### Finding the biaxial strain in the (0001) plane that gives SrCaF4 (R-3m) a target band gap

At which biaxial strain in the (0001) plane does the band gap of SrCaF4 (R-3m) reach 7.159 eV, within 0.010 eV? Calculations with PBE+SOC in FLEUR answer this. The structures used here had first been relaxed with PBEsol. Calculations are available only at the following settings: -1.5, 0, +1.5 and +3 %.

The first run, at +3 %, gives 6.867 eV.

The opening run took the outermost setting and fell short of the target. This leaves a single direction open. Moving to +1.5 % gives 6.969 eV.

The last two runs, joined by a straight line, point to about -1.3 %. The run at -1.5 %, the nearest setting, gives 7.165 eV.

That falls within the tolerance, which ends the search. It took three runs in total.